The aim is to find the share of Si replaced by Ge at which the lattice parameter a of Si (I4/mmm) reaches 6.8456 Å, within 0.0200 Å. Calculations with PBEsol in GPAW 26.7.0 are used to answer this. Only the settings 0, 25, 62.5, 87.5 and 100 % were available for the runs.

We start at 25 %, where the calculation yields 6.7229 Å. The result falls short of the target, and one run is not enough to tell which way to go. At 0 %, the second run yields 6.6524 Å. A straight line through the last two runs reaches the target at about 69 %. The nearest available setting is 62.5 %, which gives 6.8383 Å. This meets the target of 6.8456 Å within the tolerance, so the search stops after three runs.

Each run mentioned above appears in the table that follows, in the order in which it was performed.

```
share replaced (%)   a (Å)
25                  6.7229
0                   6.6524
62.5                6.8383
```